## Strain along [0001] under uniaxial stress and the density of ZrMoS4 (P-6m2)

PBE+D3(BJ) calculations in GPAW 26.7.0 locate the strain along [0001] under uniaxial stress that gives ZrMoS4 (P-6m2) a density of 4.500 g/cm³, within 0.007 g/cm³. We can run calculations only at -1.6, -0.8, 0, +0.8 and +1.6 %.

Starting at 0 %, the result is 4.532 g/cm³. The current result is too high, and stretching a crystal usually lowers its density. The search therefore tries +0.8 % next and obtains 4.499 g/cm³. This lies within the tolerance around the target of 4.500 g/cm³, so the search stops after two runs. An interpolation between runs puts the exact value of 4.500 g/cm³ near +0.776 %.